Calculations with LDA in CP2K 2026.2, one candidate at a time, are used to find which of 9 crystals that contain arsenic has an effective hole mass of 0.64 mₑ, within 0.01 mₑ.

Earlier calculations give the minimum direct gap of each candidate, listed in the table below.

| candidate | structure | minimum direct gap (eV) |
|---|---|---|
| CsSnAs | P6_3mc | 0.5 |
| Al8As5P3 | Pm | 1.3 |
| Al4SbAs3 | Cm | 1.2 |
| NaMgAs | P4/nmm | 1.0 |
| PbSbAsO6 | P-31c | 2.2 |
| Al2InSb2As | Cm | 0.7 |
| AlGaSbAs | P3m1 | 0.3 |
| Al4AsP3 | P3m1 | 2.0 |
| AlGa3AsP3 | Cm | 1.4 |

Earlier calculations on crystals that contain arsenic show that the effective hole mass mostly increases with the minimum direct gap. This rule, which we apply only to crystals that contain arsenic, guides the choice.

We start with Al4AsP3. The calculation gives 0.37 mₑ.

Since the value is too low, we look for a larger minimum direct gap. PbSbAsO6, at 2.2 eV, gives 0.64 mₑ.

This crystal meets the requirement, and we stop here after two runs.